Search over biaxial strain in the (111) plane for HgSe (zinc blende). Target maximum zone-centre phonon frequency without LO shift: 103.6 cm⁻¹ within 1.0 cm⁻¹. Each run is a PET-MAD-S 1.6 calculation in UPET. The choice is limited to -2.4, -1.2, 0, +1.2 and +2.4 %. Runs at other settings are not possible.

Starting point: 0 %. Result: 111.4 cm⁻¹. The value lies above the target. A second run at +2.4 % should show the direction. It gives 103.2 cm⁻¹. This is close enough. The search is complete after two runs. Between the runs, interpolation gives about +2.28 % for exactly 103.6 cm⁻¹.